The task is to find the pressure that gives GaAlN2 (R3m) a density of 4.768 g/cm³, to within 0.007 g/cm³. The density is calculated with PET-MAD-S 1.6 in UPET 0.3.1. The settings open to calculation are 0, 1.5, 3 and 4.5 GPa.

Starting at 3 GPa, we obtain 4.816 g/cm³. At this stage the value is too high. Because pressure raises the density, the search moves to 0 GPa. The result is 4.745 g/cm³. The last two runs define a straight line. It meets the target at roughly 1.0 GPa, so the next run is at 1.5 GPa. The value is 4.781 g/cm³. The settings 0 GPa and 1.5 GPa are neighbours in the list of those available. The target of 4.768 g/cm³ lies between their results. Neither result falls within the tolerance. The closer of the two is 1.5 GPa, with 4.781 g/cm³. A straight line between the two results reaches the target at about 1.0 GPa.